Tuning the volume per atom of LaP (rock salt) by strain along [001] under uniaxial stress

The aim here is a volume per atom of 28.055 Å³ for LaP (rock salt), accurate to 0.030 Å³, and the setting to vary is the strain along [001] under uniaxial stress. All runs use r2SCAN in VASP. We should keep in mind that runs can only be made at the following settings: -1.5, -0.75, 0, +0.75 and +1.5 %.

Starting at 0 %, we find 27.901 Å³. The value so far is too low. Since stretching a crystal usually gives it more volume, the next setting should lie on the side this indicates, and so we take +1.5 %, which gives 28.194 Å³. A straight line through the last two runs reaches the target at about +0.79 %. The nearest available setting is +0.75 %, and it gives 28.048 Å³. That lies within the tolerance of the target, so the search ends here.